The target was a minimum direct gap of 2.16 eV for Ti2SnPbO6 (P4/mmm), with a tolerance of 0.01 eV, and the setting to find was the pressure. All runs used HSE06 in VASP. All structures had been relaxed with PBE first, and the calculations here were done on those. Runs were possible at 0, 3, 6 and 12 GPa and at no other settings.

The starting point was 0 GPa, and the run there gave 2.33 eV. The result from the first run, made at an end setting, was too high. Because no setting existed past that end, the search could only continue in one direction, and 3 GPa gave 2.29 eV. Drawing a straight line through the last two results put the target at roughly 12.7 GPa, so I ran the closest available setting, 12 GPa. It gave 2.16 eV. That was within the tolerance of the target, so the search stopped there.